The aim was to find the biaxial strain in the (0001) plane at which the mean nearest-neighbour distance of Hf2CrN3 (P-3m1) reached 2.1959 Å, within 0.0020 Å. This was determined by calculations with PBE in VASP. Calculations could be carried out only at 0, +1.5, +3 and +4.5 %.

The run at 0 % came first and gave 2.1822 Å.

It was known that stretching a crystal usually moves its atoms apart. As the value was too low, +1.5 % was chosen next, and it gave 2.1947 Å.

This lay within the tolerance, and no further settings were tried.